Calculations with vdW-DF-cx in SIESTA 5.4.2 are used to find the strain along [110] under uniaxial stress at which the minimum direct gap of NaF (rock salt) equals 6.206 eV to within 0.005 eV. The available settings are limited to -2, -1, 0, +1 and +2 %, and no runs are possible in between.

Starting at +2 %, the result is 6.159 eV. Setting 0 % was chosen next. The first run, at the end of the available range, had given a value below the target, which leaves only settings on one side. The run with 0 % gives 6.250 eV. By a linear estimate the target lies at about +1.0 %. The nearest setting, +1 %, is run next and gives 6.205 eV. This is within tolerance of the target, and the search ends.